Looking for the strain along [100] under uniaxial stress that gives Ni9Sn2Sb (I4/mmm) a transverse strain of -1.21 % (within 0.10 %). Using SevenNet-l3i5 in SevenNet 0.13.0. Settings are limited to -3, -1.5, +1.5 and +3 %. Other values cannot be run.

Initial setting +1.5 %. Got -0.59 %.
Value too high at this point. A crystal that is stretched in one direction usually shrinks across it, so we try +3 % next. The run gives -1.14 %.
That is within the tolerance. We stop here.